# Substitution energy of tellurium-doped crystals: search for a target value

Target: a substitution energy of 0.48 eV, within 0.04 eV. Candidates: 9 tellurium-doped crystals. Method: PET-OMAD-S in UPET, one candidate per run. Values of change in volume per atom for each candidate, from earlier calculations, are listed below.

| candidate | crystal structure | defect | change in volume (%) |
|---|---|---|---|
| Ge3N4 | P6_3/m | Te-doped, cell of 28 atoms | 1.305 |
| AlGaSbAs | R3m | Te-doped, cell of 28 atoms | 1.951 |
| AlGa2Sb2As | P3m1 | Te-doped, cell of 24 atoms | 0.334 |
| Cd6Se5S | Cm | Te-doped, cell of 36 atoms | 1.106 |
| Al2GaAs2P | Cm | Te-doped, cell of 36 atoms | 1.932 |
| Al2GaInSbAs3 | Pm | Te-doped, cell of 32 atoms | 0.111 |
| AlInSbP | R3m | Te-doped, cell of 28 atoms | 0.428 |
| AlInAsP | Pmm2 | Te-doped, cell of 32 atoms | 2.152 |
| In3SbAs2 | Pm | Te-doped, cell of 24 atoms | 0.588 |

Earlier results for tellurium-doped crystals show that those with a larger change in volume per atom mostly have a higher substitution energy. This guides the choice of candidates.

The first candidate is Te-doped Al2GaInSbAs3. Its substitution energy comes out as -0.51 eV. Since the value is below the target, Te-doped In3SbAs2 is chosen next for its larger change in volume per atom of 0.588 %. It yields -0.44 eV. The result falls short of the target. The next candidate has a larger change in volume per atom: Te-doped Cd6Se5S (1.106 %), which gives 0.48 eV. The crystal therefore matches the target, and no further candidates are needed.